Find, with PBEsol in VASP, the pressure that gives NaF (rock salt) a bulk modulus of 77.03 GPa within 1.00 GPa. The calculations can be run at 0, 1.5, 3, 4.5 and 6 GPa and at no other setting.

A first run at 1.5 GPa yields 56.56 GPa. Too low, and one run shows no direction, so a second run follows at 0 GPa: 49.68 GPa. The last two runs, joined by a straight line, point to about 6.0 GPa. At 6 GPa, the closest available, the result is 76.71 GPa. This is within the tolerance of the target, so the search ends.